At which pressure does the maximum zone-centre phonon frequency without LO shift of WMo (Cmme) come to 268.20 cm⁻¹, within 1.00 cm⁻¹? Calculations with PBEsol in VASP answer this. Runs are available only at the following settings: 0, 3, 6 and 12 GPa.

The first run, at 0 GPa, gives 257.19 cm⁻¹. First run at an extreme setting: value too low. Remaining settings are all on one side. Next run: 3 GPa, result 262.87 cm⁻¹. A straight line through the last two runs reaches the target at about 5.8 GPa. The nearest available setting is 6 GPa, which gives 268.44 cm⁻¹. This is within tolerance of the target, and the search ends.